For W4Se5S3 (P3m1), what strain along [0001] under uniaxial stress gives a band gap of 0.881 eV within 0.007 eV? Calculations with r2SCAN+D3(BJ), done in VASP, will tell us. The available settings are 0, +0.75, +1.5 and +2.25 %. Any answer therefore has to be one of these values.

To start, we try +0.75 %, which gives 0.834 eV. The result lies below the target, but from a single run the right direction is unknown. A run at 0 % gives 0.797 eV. Drawing a straight line through the last two results, we expect the target near +1.70 %. We take the closest setting we can, +1.5 %, and get 0.869 eV. The last step went the right way, but not far enough, so we go further, to +2.25 %. This gives 0.902 eV. Here the search stops without success. Settings +1.5 % and +2.25 % sit next to each other, and their results fall on either side of 0.881 eV, but neither is close enough. The nearer one is +1.5 %, which gave 0.869 eV. Drawing a straight line between the two results puts the target at roughly +1.77 %.